For LaIrGe3 (I4mm), which pressure gives a volume per atom of 19.62 Å³, within 0.05 Å³? Each run is a PBE calculation in the unnamed code. The set of possible settings is fixed. It consists of 0, 2, 4 and 6 GPa.

The first run is at 0 GPa. It gives 20.36 Å³.

Because pressure lowers the volume per atom and the current value is too high, the next setting to try is 4 GPa. This yields 19.64 Å³. The result is close enough to the target 19.62 Å³. No further run is needed.